### Search among crystals that contain antimony for a target effective electron mass

I looked among 8 crystals that contain antimony for an effective electron mass of 0.170 mₑ, within 0.010 mₑ. The effective electron mass was calculated for one candidate after another, with r2SCAN+D3(BJ) in GPAW 26.7.0. All calculations start from structures that I relaxed earlier with r2SCAN.

I start from the band gaps obtained in earlier calculations, which the table below gives for each candidate.

```
candidate,band gap (eV)
Al3GaSbAs3 (Amm2),0.526
Al2SbAs (P3m1),0.883
Al6SbAs3P2 (P3m1),0.823
K3Sb (Fm-3m),1.332
Rb2AgSbCl6 (Fm-3m),1.563
Ga2In2SbAsP2 (Pm),0.345
AlGaIn2Sb4 (Cm),0.380
LiSbS2 (P3m1),0.718
```

I relied on a trend seen in earlier results for crystals that contain antimony: where the band gap is larger, the effective electron mass is mostly larger as well. The first candidate is Rb2AgSbCl6, and its effective electron mass comes out as 0.364 mₑ. The result lies above the target, so the next candidate was K3Sb, with a smaller band gap of 1.332 eV. Its result is 0.164 mₑ. This crystal is the one I was looking for.